## Screening of crystals with the rock-salt structure that contain oxygen for a target elastic constant C12

It is to be found which of 10 crystals with the rock-salt structure that contain oxygen reaches an elastic constant C12 of 60 GPa to within 4 GPa. For this, MACE-MPA-0 calculations in MACE are run on one candidate at a time.

Below, the candidates are listed together with their formation energy, known from earlier calculations.

```
candidate	formation energy (eV/atom)
ZnO	-1.434
CdO	-1.156
TiO	-2.508
MgO	-2.834
BaO	-2.594
CaO	-3.096
LaO	-3.010
CuO	-0.551
SrO	-2.859
EuO	-2.931
```

In choosing candidates, use is made of earlier results for crystals with the rock-salt structure that contain oxygen, in which a higher elastic constant C12 was mostly found where the formation energy was higher.

1. A first calculation was made for LaO, giving 110 GPa.
2. Since the result was too high, CaO was chosen next for its lower formation energy of -3.096 eV/atom. A value of 59 GPa was obtained.

With this result, the crystal sought is identified, and the search is stopped.